The aim is to find, among 15 crystals of space group P2/c, one with a formation energy of -2.1932 eV/atom to within 0.1000 eV/atom. Each candidate is calculated in turn with PBEsol in the unnamed code. Below is the volume per atom of each candidate, as obtained in earlier calculations.

```
candidate	volume per atom (Å³)
NbMnO4	10.6
CaCuAuSn2	22.4
TiSiGe	14.6
YTaO4	12.1
TaNb2In	19.1
MgWSe4	23.1
Mg2ZnSi2	18.7
NbFeO4	10.8
YNbO4	12.0
LaTaO4	13.5
NbBiO4	13.1
NbNiO4	10.1
ScTaO4	11.5
TaAlO4	10.0
TaGaO4	10.6
```

The choice is guided by earlier results for crystals of space group P2/c: where the volume per atom is larger, the formation energy is mostly higher as well. Starting with YNbO4, we obtain -3.2504 eV/atom. Since the value is below the target, we turn to TiSiGe, with a larger volume per atom of 14.6 Å³. It returns -0.5839 eV/atom. The straight line through the last two results reaches the target at a volume per atom of about 13.0 Å³. Next is NbBiO4, whose volume per atom of 13.1 Å³ is nearest, and the result is -2.1779 eV/atom. That meets the target of -2.1932 eV/atom within the tolerance. The search ends here, after three runs.